For AlInAs2 (P-4m2), which biaxial strain in the (001) plane gives a mean nearest-neighbour distance of 2.534 Å within 0.002 Å? Calculations with MACE-MPA-0 in MACE decide. Given: calculations can be carried out at -1.2, 0, +1.2 and +2.4 % and at no intermediate or further setting.

First result, at 0 %, is 2.539 Å.

The value is too high. Given that stretching a crystal usually moves its atoms apart, the appropriate next setting is -1.2 %. The run with -1.2 % gives 2.531 Å. The target 2.534 Å falls between the results for -1.2 % and 0 %, which are adjacent settings. Both miss the tolerance. Closest: -1.2 %, at 2.531 Å. A straight line between the two results crosses the target near -0.8 %.